**Biaxial strain in the (0001) plane needed for the target volume per atom of MgFe4NiO8 (R3m)**

The task is to find the biaxial strain in the (0001) plane giving MgFe4NiO8 (R3m) a volume per atom of 10.657 Å³, to within 0.010 Å³. Runs are done with r2SCAN in VASP 6.6.1. Runs are possible only at -2.4, -1.6, -0.8 and 0 %.

Run 1 at −0.8 % gives 10.568 Å³. It is known that stretching a crystal usually gives it more volume. With the value too low, the next setting is 0 %, and it gives 10.659 Å³. The target, 10.657 Å³, is met within tolerance. Search complete. An interpolation between the runs gives about −0.018 % for exactly 10.657 Å³.